# The strain along [010] under uniaxial stress at which SnBi2Se2S (Imm2) reaches the wanted volume per atom

To find the strain along [010] under uniaxial stress at which SnBi2Se2S (Imm2) has a volume per atom of 27.882 Å³ (within 0.010 Å³), I did a series of PBE runs with CP2K. The calculations can only be run at -0.5, 0, +0.5 and +1 %.

At -0.5 %, the starting point, the result was 27.795 Å³.

Because stretching a crystal usually gives it more volume, a value that is too low tells you which side of the range to search. I therefore went to 0 % and got 27.885 Å³.

That falls within the tolerance, so no further runs were needed.

Exactly 27.882 Å³ would, by interpolation between the runs, correspond to about -0.017 %.